# How to screen crystals that contain sodium for a target band gap

Using PBE in CP2K 2026.2, we will calculate the band gap of 10 crystals that contain sodium one by one until we find one at 3.38 eV, allowing a deviation of 0.10 eV.

Since the formation energy of each candidate was calculated earlier, we can list it right away:

```
candidate  structure  formation energy (eV/atom)
NaYZr2O6        Amm2                     -3.1002
NaAgSe        I4/mmm                     -0.5601
Na2CO3          C2/m                     -1.7283
NaLiGaH2        I4mm                     -0.1437
Na2SnPbO4      P-6m2                     -1.2142
NaCoO2           R3m                     -1.2711
NaYZnN2         I4mm                     -0.5654
KNaTa2O6      P4/mmm                     -2.7296
Na7InO4         Cmmm                     -0.9599
NaPSeS           R3m                     -0.3807
```

Since earlier results for crystals that contain sodium show that a higher formation energy mostly comes with a smaller band gap, the formation energy gives us a hint about where to look.

The first candidate is KNaTa2O6, and its band gap comes out as 2.18 eV. This is too low, so a crystal with a lower formation energy is taken next: NaYZr2O6, with -3.1002 eV/atom. It gives 3.40 eV. Here we have found the crystal we wanted, after two runs.